Which pressure gives TaGaPb2N4 (P4mm) the lattice parameter a I wanted

Here the goal is a lattice parameter a of 3.874 Å for TaGaPb2N4 (P4mm), to within 0.004 Å, by adjusting the pressure. I did the calculations with PBEsol in Quantum ESPRESSO 7.5. My runs are limited to 0, 3, 6 and 9 GPa, with nothing in between.

First I tried 0 GPa. That gives 3.898 Å. At this point the value is too high. Since pressure usually shortens the lattice parameters, I moved to 3 GPa, which gave 3.871 Å. Since this is within the tolerance, I ended the search here. An interpolation between the runs puts the exact value of 3.874 Å at about 2.67 GPa.